Which of 9 crystals that contain germanium reaches a shear modulus of 39.5 GPa, within 2.0 GPa? To answer this, the shear modulus is calculated with LAK in VASP, one candidate after another. For each of the candidates, the mean nearest-neighbour distance is known from previous calculations, as summarised in the table that follows.

```json
[
  {"candidate": "SiGe", "structure": "zinc blende", "mean nearest-neighbour distance (Å)": 2.4322},
  {"candidate": "GeTe", "structure": "rock salt", "mean nearest-neighbour distance (Å)": 3.0545},
  {"candidate": "Si3Ge", "structure": "P-4m2", "mean nearest-neighbour distance (Å)": 2.3869},
  {"candidate": "GeTe", "structure": "NiAs type", "mean nearest-neighbour distance (Å)": 3.0781},
  {"candidate": "TiGeO3", "structure": "cubic perovskite", "mean nearest-neighbour distance (Å)": 2.1119},
  {"candidate": "HfSi2GeO8", "structure": "Immm", "mean nearest-neighbour distance (Å)": 1.8292},
  {"candidate": "SiGe", "structure": "R-3m", "mean nearest-neighbour distance (Å)": 2.4175},
  {"candidate": "ZrGeO3", "structure": "cubic perovskite", "mean nearest-neighbour distance (Å)": 2.2472},
  {"candidate": "Zr3GeO8", "structure": "P-43m", "mean nearest-neighbour distance (Å)": 1.9814}
]
```

Earlier results for crystals that contain germanium show that those with a larger mean nearest-neighbour distance mostly have a lower shear modulus, and this trend guides the choice of candidates.

The search begins with HfSi2GeO8, whose shear modulus comes out as 143.8 GPa. With the value too high, the next choice is GeTe (NiAs type), which has a larger mean nearest-neighbour distance of 3.0781 Å and gives 29.0 GPa. Drawing a straight line through the two most recent results places the target near a mean nearest-neighbour distance of 2.9639 Å, so GeTe (rock salt), the closest of those left at 3.0545 Å, is calculated next and yields 38.6 GPa. It follows that this is the crystal being looked for, found after three runs.